At what biaxial strain in the (110) plane does the minimum optical phonon frequency of AlP (zinc blende) come to 436.58 cm⁻¹? A result within 0.80 cm⁻¹ is accepted, and each run is made with PBEsol in VASP. Only a limited set of settings is available for the calculations, namely -1, -0.5, +0.5 and +1 %.

First, the calculation is carried out at -1 %. The result is 439.61 cm⁻¹.

At the first setting, which lies at one end of those available, the value is too high. It follows that the next candidate is +0.5 %. This run gives 429.28 cm⁻¹.

From a linear estimate based on the last two results, the target should be reached near -0.56 %. The run is therefore made at -0.5 %, the closest setting available, and 436.82 cm⁻¹ is obtained.

Since this lies within the tolerance, no further run is needed.